The task is to pick out, among 12 crystals with the cubic perovskite structure, one with a density of 4.1 g/cm³, within 0.2 g/cm³. Each candidate is calculated in turn with PET-OMat-S in UPET 0.3.1. The following table gives the known mean atomic mass for every candidate.

```
candidate,mean atomic mass (u)
RbBiO3,68.5
ZrSnO3,51.6
BaMoO3,56.3
LiSrH3,19.5
SrMoO3,46.3
CaMoO3,36.8
YCoO3,39.2
ZrGeO3,42.4
SrSnO3,50.9
NdNiO3,50.2
NaNbO3,32.8
KVH3,18.6
```

In earlier calculations on crystals with the cubic perovskite structure, a higher mean atomic mass has mostly been accompanied by a higher density, which gives the search a sensible direction.

1. For YCoO3, the first crystal tried, the result is 6.3 g/cm³.
2. The value lies above the target. A lower mean atomic mass is needed, and KVH3, with 18.6 u, gives 2.6 g/cm³.
3. A straight line through the last two results puts the target at a mean atomic mass of about 27.0 u. Of the crystals left, NaNbO3 comes closest with 32.8 u, and it gives 4.2 g/cm³.

NaNbO3 delivers 4.2 g/cm³, within range of 4.1 g/cm³, which brings the search to an end.